## Search over strain along [001] under uniaxial stress for a prescribed band gap of ScInN2 (Pmn2_1)

The aim here is to find the strain along [001] under uniaxial stress for which ScInN2 (Pmn2_1) has a band gap of 1.564 eV, to within 0.005 eV. Calculations were carried out with CP2K at the LDA level. Runs are available at 0, +0.8, +1.6 and +2.4 % and at no other settings.

The initial setting of 0 % results in 1.629 eV. Since the first run was made at an extreme setting and the value obtained was too high, the remaining settings all lie on one side. Of these, +0.8 % is the next, and it gives 1.598 eV. The last two values, joined by a straight line, point to about +1.68 %. Since +1.6 % is the closest available setting, it was used next and gives 1.565 eV. With the target of 1.564 eV now matched within the tolerance, the search ends after three runs.